The question now is at which pressure the lattice parameter a of Ag (bcc) reaches 3.1672 Å, to within 0.0040 Å. I answer it with PBEsol calculations in Quantum ESPRESSO 7.5. For this question I work with the settings 0, 2.5, 5, 7.5 and 10 GPa only, because those are the ones at which a run can be done.

At 0 GPa I obtain 3.2258 Å. So far the result is too high, and I know that pressure usually shortens the lattice parameters. That points me to 5 GPa. It gives 3.1846 Å.

If the value changed linearly, the target would be reached at about 7.1 GPa. The closest available setting is 7.5 GPa. It gives 3.1669 Å. This is close enough to the target of 3.1672 Å, and the search ends after three runs.